## Picking one of the point defects in crystals that contain titanium by its change in volume per atom

Which of 13 point defects in crystals that contain titanium has a change in volume per atom of 1.34 %, within 0.20 %? We calculate the change in volume per atom with HSE12s in the unnamed plane-wave code, one candidate at a time.

Here are the values of distance to the site's neighbours for the candidates, known from earlier calculations.

```
candidate   crystal structure                      defect  mean distance to neighbours (Å)
TiN                 rock salt  Ba-doped, cell of 54 atoms                           2.3904
Ti4Co7Ge6               Im-3m                    8.33% Sb                           2.4853
Ti3In                P6_3/mmc  Ga-doped, cell of 24 atoms                           2.8680
TiIr3              Cu3Au type  Ta-doped, cell of 32 atoms                           2.7188
TiAg                   P4/nmm  Hf-doped, cell of 32 atoms                           2.9242
Ti2InN               P6_3/mmc  Cd-doped, cell of 32 atoms                           3.0126
Ti4O5                    I4/m                    6.25% Cd                           2.1999
TiAlCu2               Heusler  Zr-doped, cell of 32 atoms                           2.6974
Ti3Au                   Pm-3n                    12.5% Ni                           2.7830
TiS                   WC type  Sn-doped, cell of 36 atoms                           2.6225
Ba3TiTa2O9              P-3m1  Cl-doped, cell of 45 atoms                           2.3904
Ti2Pd                  I4/mmm  Hf-doped, cell of 27 atoms                           2.9754
LaTiO3                   Pnma                     8.33% F                           2.1762
```

For point defects in crystals that contain titanium, earlier results point to an opposite trend: a larger distance to the site's neighbours mostly means a smaller change in volume per atom. That trend guides our choice.

We begin with Sn-doped TiS, which gives 2.52 %.

The result is above the target. We therefore move to a larger distance to the site's neighbours and try Ga-doped Ti3In (2.8680 Å), which gives −1.51 %.

Drawing a straight line through the last two results, we expect the target near a distance to the site's neighbours of 2.6944 Å. The closest remaining candidate is Zr-doped TiAlCu2, at 2.6974 Å, which gives 1.52 %.

This is the crystal that meets the target, found after three runs.